Matching a wanted elastic constant C11 within crystals of space group Fm-3m

The elastic constant C11 should be 35.4 GPa, within 4.0 GPa. Candidates: 11 crystals of space group Fm-3m, calculated in turn with MACE-MPA-0+D3(BJ) in MACE.

Known volumes per atom of the candidates, from earlier calculations:

```
candidate  volume per atom (Å³)
Ba2TiPbO6                14.333
Sr2ScNbO6                13.496
Ba2ZrPdO6                14.073
Sr2ZrPdO6                13.283
Sr2LuFeO6                12.984
BaCaTi2O6                12.233
TiCd2SiO6                10.275
Ba2GdSbO6                15.439
Rb2MnF6                  17.814
Ba2LaSbO6                16.379
Sr2YFeO6                 13.340
```

Among crystals of space group Fm-3m, a larger volume per atom has mostly gone with a lower elastic constant C11 in earlier results. The search uses this to pick candidates.

1. TiCd2SiO6 is calculated first and gives 313.9 GPa.
2. Too high. Rb2MnF6, whose volume per atom is 17.814 Å³, is larger in volume per atom and gives 32.9 GPa.

The result is close enough to 35.4 GPa, and the search ends with this crystal.